Goal: find which of 16 crystals of four elements comes to a maximum zone-centre phonon frequency without LO shift of 704 cm⁻¹, within 30 cm⁻¹. I ran PET-OMAD-S in UPET, one candidate after another. The mean nearest-neighbour distance of each candidate is already known from earlier calculations, and I list it in the table below.

| candidate | structure | mean nearest-neighbour distance (Å) |
|---|---|---|
| TaVWP3 | Cm | 2.4100 |
| Ba2LaSbS6 | Fm-3m | 2.7122 |
| TiVCN | P4/mmm | 2.0661 |
| Tl2CdSnSb4 | Cm | 2.8169 |
| ZrTiTa2N4 | Pmm2 | 2.1691 |
| HfTiSi4N8 | Pm | 1.7673 |
| HfWMoC3 | P3m1 | 2.1936 |
| Ga2InBAs4 | Pm | 2.2931 |
| Li4Au2GePb | R3m | 2.6430 |
| TiNb2Mo3N6 | P3m1 | 2.1595 |
| AlGa3SbAs3 | Pmm2 | 2.4873 |
| LiPdRhBi | F-43m | 2.7495 |
| AlSbPN | P3m1 | 2.1912 |
| Cd2HgSe2S | Imm2 | 2.5858 |
| Cu4TeSeS2 | R3m | 2.2741 |
| Li3TlH8N4 | I-4 | 1.3346 |

For crystals of four elements, earlier results point to a pattern: a larger mean nearest-neighbour distance usually comes with a lower maximum zone-centre phonon frequency without LO shift. That is what I went by here.

The first candidate is Tl2CdSnSb4, and its maximum zone-centre phonon frequency without LO shift comes out as 176 cm⁻¹.

To bring the value up I chose Cd2HgSe2S, with a smaller mean nearest-neighbour distance (2.5858 Å). It gives 252 cm⁻¹.

Since the result is below the target, I picked TaVWP3, with a smaller mean nearest-neighbour distance of 2.4100 Å. Its result is 444 cm⁻¹.

Drawing a straight line through the last two results points to a mean nearest-neighbour distance near 2.1719 Å. I ran ZrTiTa2N4, with 2.1691 Å, and got 690 cm⁻¹.

This crystal fits the target within the tolerance, and I stopped the search after four runs.